Among 10 crystals with the Heusler structure, the one with a maximum atomic spin moment of 0.870 μB, within 0.100 μB, is sought. The maximum atomic spin moment is calculated with LDA in FLEUR MaX-R8.1 for one candidate at a time. The crystal structures used here had been relaxed beforehand with PBEsol.

The following table lists the density of states near the Fermi level of every candidate, as known from earlier calculations.

| candidate | DOS within 0.2 eV of the Fermi level (states/eV per atom) |
|---|---|
| AlFeCo2 | 0.38 |
| Fe2RuPb | 1.34 |
| MnNi2Sb | 0.56 |
| MnPt2Sb | 0.61 |
| MnNi2Si | 0.73 |
| MnPd2Sb | 0.47 |
| MnAg2Si | 0.38 |
| GaCo2Re | 1.80 |
| CrAlCo2 | 1.05 |
| CrAlRu2 | 0.79 |

In earlier results for crystals with the Heusler structure, the maximum atomic spin moment is mostly smaller when the density of states near the Fermi level is higher. The selection of candidates is based on this.

1. The first candidate is MnAg2Si, for which a maximum atomic spin moment of 3.560 μB is obtained.
2. This result is above the target, so a crystal with a higher density of states near the Fermi level is taken next: Fe2RuPb, whose density of states near the Fermi level is 1.34 states/eV per atom. It gives 2.084 μB.
3. The last result exceeds the target. A candidate with a higher density of states near the Fermi level is therefore calculated: GaCo2Re (1.80 states/eV per atom), which yields 0.833 μB.

The search ends here, since this crystal reaches the target of 0.870 μB within the tolerance after three runs.